### Selecting among crystals that contain selenium by bulk modulus

We seek, among 14 crystals that contain selenium, a crystal whose bulk modulus is 55.6 GPa, to within 2.0 GPa. Candidates are calculated one after another with MACE-MPA-0 in MACE. Earlier calculations give the volume per atom of every candidate. These values are collected in the following table.

```
candidate    structure  volume per atom (Å³)
Al2Ag2SeS3          C2                22.667
Sn4Te2SeS         C2/m                29.456
Sn5Te4Se        I4/mmm                31.729
ZrVSe4              Pc                21.662
Al4Te2SeS           Pm                29.128
GaCd2AgSe4       I-42m                28.023
Mg2SeS            R-3m                19.238
SnPb4Te2Se3        R3m                31.680
MgCd3Se2S2        Cmm2                27.429
Mg3Cd5SeS7        P3m1                25.578
IrRuSe4         P2_1/c                18.321
YCuSeO             R3m                18.265
Pb8TeSe6S         P2/m                30.515
CuSeCN             R3m                19.819
```

Among crystals that contain selenium, a larger volume per atom has in earlier results mostly gone together with a lower bulk modulus. The search draws on this tendency. For Pb8TeSe6S, the first candidate, the calculation yields 43.1 GPa. Since the value is too low, the next candidate should have a smaller volume per atom. For Al4Te2SeS (29.128 Å³), the result is 31.2 GPa. Against the rule of thumb, Al4Te2SeS lies further from the target than before. The volume per atom is therefore not the only influence. The search goes on. The next candidate, Mg3Cd5SeS7, has a smaller volume per atom of 25.578 Å³, since the last result was too low. It gives 50.4 GPa. The result falls short of the target. We therefore turn to Al2Ag2SeS3, whose volume per atom of 22.667 Å³ is smaller. Its value is 55.9 GPa. The tolerance is satisfied. The search ends with this crystal.